Setting the minimum direct gap of NaLi7O4 (Cm) through the biaxial strain in the (010) plane

We want to know at which biaxial strain in the (010) plane the minimum direct gap of NaLi7O4 (Cm) comes to 5.892 eV, give or take 0.010 eV. The calculations were done with HSE06@PBE in GPAW 26.7.0. Before these calculations, the structures had been relaxed with PBEsol. I should say that runs are possible at -0.5, 0, +0.5 and +1 % and at nothing in between.

The first run, at 0 %, gave 6.039 eV. That is too high, and from one run alone it isn't clear which way to go, so the second run was at -0.5 %. It gave 6.097 eV. A straight line through the last two runs reaches the target at about +1.27 %. The nearest setting available is +1 %, which gave 5.889 eV. That meets the target within the tolerance, so there was no need to go further. In all, the search used three runs.